We have 11 crystals that contain tellurium. We want one with a band gap of 0.730 eV, give or take 0.030 eV. Each candidate is calculated separately with PBEsol in ABINIT. The structures used here were not relaxed with the same method. They were relaxed beforehand with PBE. The mean atomic mass does not need to be calculated. The table below gives it for every candidate.

```
candidate      structure  mean atomic mass (u)
HgCdTe2            F-43m                142.05
PbTe         zinc blende                167.40
LuTe           rock salt                151.28
KAuTe5              Ibam                124.87
Hg6TeSe2S3          P3m1                132.11
Zn2Pb2TeSe3         Fmm2                113.71
Zn5CdTe6            P3m1                100.41
Zn2TeS             P-4m2                 72.60
SnPbTeS               Pm                121.39
Li4SiGeTe6            Cm                 74.51
NaYbTe2             R-3m                112.81
```

Earlier work on crystals that contain tellurium gives us a hint. If the mean atomic mass is higher, the band gap is mostly smaller. We follow this hint when choosing.

Let us begin with LuTe. Its band gap is 0.000 eV. This result is too low. So we pick a crystal with a lower mean atomic mass. We choose Li4SiGeTe6, whose mean atomic mass is 74.51 u. It gives 0.707 eV. With 0.707 eV, Li4SiGeTe6 is within the tolerance. So Li4SiGeTe6 is our result. The search needed two runs.